## Finding the pressure that gives Pt (fcc) the wanted mean nearest-neighbour distance

The target is a mean nearest-neighbour distance of 2.776 Å for Pt (fcc), within 0.002 Å, and the setting to be found is the pressure. All runs use PBE in CP2K 2026.2. Only the settings 0, 2.5, 5 and 10 GPa can be used for the calculations.

A first run at 0 GPa gives 2.810 Å.

So far the result is too high. It is known that pressure usually brings the atoms closer together, and this points to 2.5 GPa as the next setting. That run gives 2.801 Å.

A linear estimate from the last two runs puts the target at about 9.4 GPa. We run the nearest available setting, 10 GPa, and get 2.776 Å.

That is within the accepted range of the target, so the search finishes here.